A screen of crystals of three elements for a chosen longitudinal speed of sound

Calculations with PBEsol in VASP, performed for one candidate at a time, were used to find which of 12 crystals of three elements has a longitudinal speed of sound of 3.2 km/s, within 0.2 km/s. Earlier calculations provide the volume per atom for every candidate, as given below.

```
candidate         structure  volume per atom (Å³)
Mg8GePb3              Pm-3m                  25.2
InAgSn                 P3m1                  22.6
LaAlSi               I4_1md                  22.2
AlB3N4                P-43m                   7.0
Si5Ge2C               P-42m                  17.7
Ca4P2O               I4/mmm                  21.2
Ga3InAs4              P-4m2                  24.0
Y3AlP4                Pm-3m                  21.0
CsSnCl3    cubic perovskite                  33.5
Sc4SbAs3              Pm-3m                  21.1
Al3GaIr4              Im-3m                  13.5
Zn3AlRh4              Im-3m                  13.1
```

Guided by earlier results for crystals of three elements, candidates were chosen on the basis that a larger volume per atom mostly goes with a lower longitudinal speed of sound among them.

1. With Zn3AlRh4 as the first candidate, the longitudinal speed of sound is 5.7 km/s.
2. Next, Si5Ge2C was chosen for its larger volume per atom of 17.7 Å³, since the previous value was too high. It yields 7.4 km/s.
3. Contrary to expectation, Si5Ge2C brought the result further away. Other factors besides the volume per atom play a role, and the search goes on. Being too high, the value calls for a larger volume per atom. For Mg8GePb3, with 25.2 Å³, the result is 4.0 km/s.
4. With the value above the target, we turned to CsSnCl3, whose volume per atom is larger at 33.5 Å³, giving 3.3 km/s.

Since its value matches the target of 3.2 km/s within the tolerance, this crystal is the one that was looked for.